I sought, among 12 crystals that contain arsenic, a crystal with a volume per atom of 29.11 Å³ within 0.60 Å³. The volume per atom was computed with PBE in VASP, one candidate at a time.

For each candidate the mean atomic mass is already known. It is listed in the following table.

```
candidate             mean atomic mass (u)
K2Ni3SiAs4 (C222)                       58
Cu4As2S (P4/mmm)                        62
ZnSnAsP (I2_12_12_1)                    72
GaSbAsP (R3m)                           74
AlGaIn2As2P2 (Cm)                       67
Al3Ga2BiAs4 (R3m)                       73
Al3Sb2As (P-4m2)                        67
LaAsTe3 (P2_1/m)                       119
Al3InAsPN2 (Pm)                         41
Al3Ga2As2P3 (Imm2)                      46
Tl3AsSe3 (R3m)                         132
Zr10NiSnAs4 (I422)                      87
```

In earlier results for crystals that contain arsenic, the mean atomic mass and the volume per atom have mostly risen together, a higher mean atomic mass going with a larger volume per atom. I follow this trend in picking the next candidate.

For Al3Sb2As, the first candidate, I obtain 27.91 Å³. Too low. The next choice is therefore Al3Ga2BiAs4, with a higher mean atomic mass of 73 u. Its result is 25.38 Å³. Contrary to expectation, Al3Ga2BiAs4 moves the result away from the target. The mean atomic mass is thus only a partial guide, but I keep to the search. Since the value falls short of the target, the next candidate should have a higher mean atomic mass. I chose GaSbAsP (74 u) and obtained 29.45 Å³. The search is over: this is the crystal that meets the target of 29.11 Å³.